Calculations with HSE06@PBE in GPAW are used to answer one question: at which biaxial strain in the (0001) plane does MgCd2S3 (P3m1) reach a minimum direct gap of 2.328 eV, within 0.010 eV? A different method, PBEsol, was used to relax the structures first. The available settings are limited to 0, +1.2, +2.4 and +3.6 %. Other settings cannot be computed.

The first run, at 0 %, gives 2.547 eV. The first setting tried was the outermost one available. The value it produced was too high. Only one direction is left open. The next run uses +2.4 % and returns 2.455 eV. The change helped, yet the target is still ahead. The next run, at +3.6 %, yields 2.332 eV. This is within the tolerance of the target, so the search ends after three runs.